### Share of Cs replaced by K needed for a given volume per atom in CsCl (CsCl type)

The aim is to find the share of Cs replaced by K at which CsCl (CsCl type) has a volume per atom of 31.3 Å³, within 0.4 Å³. Method: LDA in Quantum ESPRESSO. The search is limited to 0, 25, 50, 75 and 100 %, as runs at other settings are not possible.

The first run, at 75 %, gives 26.3 Å³. That is too low, and one run does not show which way to go. A second run at 100 % gives 23.8 Å³. By a straight line through the last two points, the target lies at about 25 %. 25 % is the nearest setting and gives 29.9 Å³. A straight line through the last two runs reaches the target at about 8 %. The nearest available setting is 0 %, which gives 31.2 Å³. That result is close enough to 31.3 Å³. The search stops after four runs.